Which pressure brings Ti2Si3C5 (P3m1) to the target lattice parameter c?

The aim is to find the pressure at which Ti2Si3C5 (P3m1) reaches a lattice parameter c of 12.9598 Å, to within 0.0080 Å. We use r2SCAN calculations, run in VASP. Calculations are only available at the following settings: 0, 2, 4 and 8 GPa.

We start at 0 GPa, which gives 13.1299 Å.

With the value too high at this point, the physics helps: pressure usually shortens the lattice parameters. Following that, the next setting is 2 GPa, which gave 13.0861 Å.

A linear estimate based on the last two runs gives about 7.8 GPa. The closest available choice is 8 GPa, which yields 12.9642 Å.

That is inside the tolerance for a target of 12.9598 Å, so we stop after three runs.